The question here is which of 10 single layers that contain bromine reaches an ionisation energy of 6.00 eV, give or take 0.06 eV. We calculated the ionisation energy one candidate at a time, using HSE06 in VASP 6.6.1. All crystal structures come from an earlier relaxation with PBEsol.

We start from the band gaps of the candidates, which were calculated before:

| candidate | band gap (eV) |
|---|---|
| AgBr | 3.1 |
| InSb2Se4Br | 1.7 |
| Mg3Br5Cl | 6.2 |
| Na2ReBr6 | 2.9 |
| Na2ReIBr5 | 2.7 |
| SnBr2 | 3.0 |
| AgSbBr4 | 2.4 |
| Sb2BrClO2 | 2.7 |
| Mg3BrCl5 | 7.0 |
| LiSbBr4 | 2.8 |

Previous results for single layers that contain bromine suggest that the band gap and the ionisation energy tend to rise together: a larger band gap mostly means a higher ionisation energy. We let this guide our choice. The first candidate is SnBr2, and its ionisation energy comes out as 6.93 eV. The value is above the target, so we picked InSb2Se4Br, which has a smaller band gap (1.7 eV). Its result is 5.96 eV. This crystal fits the target of 6.00 eV, and the search ends after two runs.